Using LDA in SIESTA, runs on Mo4TeSe6S (Pm) are made at several values of strain along [010] under uniaxial stress until the volume per atom comes to 20.155 Å³, within 0.020 Å³. It should be recorded that runs were possible at 0, +1.5, +3 and +4.5 % and at no other settings.

At 0 %, the result was 19.840 Å³. Given that stretching a crystal usually gives it more volume, a value that is too low indicates on which side the next setting should lie. Accordingly, +3 % was chosen and gave 20.162 Å³. The result agrees with the target of 20.155 Å³ within the tolerance, so no further runs are needed. The search took two runs. Interpolation between the runs places exactly 20.155 Å³ near +2.93 %.